The question is which of 10 crystals of space group C2 reaches a transverse speed of sound of 1.58 km/s within 0.10 km/s. Each candidate gets its own PBEsol calculation in VASP. I already have the mean atomic mass for all candidates, as follows.

| candidate | mean atomic mass (u) |
|---|---|
| NaLi3Al4O8 | 17.48 |
| Li2Ga2TeSe3 | 64.73 |
| B3AsO6 | 20.33 |
| Te8O | 115.20 |
| ZnBeGe2As2P2 | 53.93 |
| Li2Ga2TeS3 | 47.14 |
| Li2Ga2TeO3 | 41.12 |
| Sc2AlInSi4O14 | 25.82 |
| SiGeSn2O8 | 38.84 |
| ZrSi3Ge2N8 | 30.91 |

In earlier results for crystals of space group C2, the mean atomic mass and the transverse speed of sound mostly move in opposite directions, with a higher mean atomic mass usually meaning a lower transverse speed of sound. This guides my choice. Starting with ZrSi3Ge2N8, I obtain a transverse speed of sound of 4.34 km/s. To bring the value down I go to a higher mean atomic mass: Te8O at 115.20 u gives 1.63 km/s. That matches the target of 1.58 km/s, so the search ends here after two runs.